Finding the share of Si replaced by Ge that gives Pd2Si (P-62m) a chosen volume per atom

We look for the share of Si replaced by Ge at which Pd2Si (P-62m) has a volume per atom of 14.1 Å³, within 0.1 Å³, using AM05 in VASP 6.6.1. Runs are possible only at the following settings: 0, 33.3, 66.7 and 100 %.

At 100 %, the first result is 14.7 Å³.

Starting from an extreme setting gave a value that is too high. That leaves settings on one side only, and the next run, with 33.3 %, gives 14.1 Å³.

This is within the tolerance, so the search ends here.